Candidates among crystals with the fluorite structure for a wanted Debye temperature

I looked for a Debye temperature of 131.72 K, within 10.00 K, among 10 crystals with the fluorite structure. Each candidate was calculated in turn, using PBEsol in VASP 6.6.1.

Each candidate's mean atomic mass was already available:

| candidate | mean atomic mass (u) |
|---|---|
| LaH2 | 46.98 |
| CoAg2 | 91.56 |
| SnF2 | 52.24 |
| MnAl2 | 36.30 |
| PbCl2 | 92.70 |
| SrI2 | 113.81 |
| IrSn2 | 143.21 |
| NiGe2 | 67.98 |
| ZrO2 | 41.07 |
| SrBr2 | 82.48 |

Among crystals with the fluorite structure, a higher mean atomic mass mostly goes with a lower Debye temperature. That guides the choice here. I started with ZrO2, which gave 629.85 K. Too high. Next was SrI2, with a higher mean atomic mass of 113.81 u. The result was 128.69 K. That matches 131.72 K within the tolerance. This is the one. It took two runs.